**Which of the crystals of space group P4/nmm has the net spin moment per atom we want?**

Calculations with PBE in VASP are made one candidate at a time, to find which of 11 crystals of space group P4/nmm has a net spin moment per atom of 1.63 μB, within 0.04 μB. The structures themselves come from an earlier relaxation with PBEsol.

The table below lists the density of states near the Fermi level of each candidate, taken from earlier calculations.

| candidate | DOS within 0.2 eV of the Fermi level (states/eV per atom) |
|---|---|
| LaCrAsS | 0.228 |
| LaCrBiO | 0.507 |
| LaCrSbO | 0.412 |
| LuCrAsS | 0.263 |
| BaCoS2 | 0.685 |
| LaCrPO | 0.343 |
| LaCrAsO | 0.345 |
| CaMnBi2 | 0.624 |
| YCrAsS | 0.250 |
| MnAlGe | 0.513 |
| Mn2Sb | 0.905 |

A useful pattern holds for crystals of space group P4/nmm in earlier results: a higher density of states near the Fermi level mostly comes with a larger net spin moment per atom.

The first candidate is LaCrSbO, and its net spin moment per atom comes out as 0.64 μB.

Below the target, then. Next in line is Mn2Sb, chosen for its higher density of states near the Fermi level of 0.905 states/eV per atom, and it gives 1.63 μB.

This crystal fits, and the search ends here.